To find a crystal with a transverse speed of sound of 4.036 km/s, within 0.060 km/s, among 9 crystals of space group P-3m1, we calculate the transverse speed of sound of the candidates one by one, with MACE-MPA-0 in MACE 0.3.16.

The mean atomic mass is already known for each candidate, as listed below.

```
candidate  mean atomic mass (u)
BaMg2Sb2                  85.89
BaMg2As2                  67.16
Y2InN3                    55.78
Zr3HfV2N6                 53.17
BaMg2P2                   49.58
MgZn2P2                   43.40
Y3C2I                     69.61
YAl2InO6                  35.37
GaAg2BiO4                 69.80
```

Among crystals of space group P-3m1, a higher mean atomic mass has mostly gone with a lower transverse speed of sound in earlier results. We use this to decide which candidate to try. The search begins with BaMg2As2, whose transverse speed of sound turns out to be 2.789 km/s. Too low. The next candidate, MgZn2P2, has a lower mean atomic mass of 43.40 u and gives 2.723 km/s. The result for MgZn2P2 moved away from the target, against the rule of thumb, so the mean atomic mass is not all that counts. We continue with the search. Since the value is too low, we pick a candidate with a lower mean atomic mass. That is YAl2InO6, at 35.37 u, which yields 4.073 km/s. That matches the target of 4.036 km/s, so this crystal is the one sought.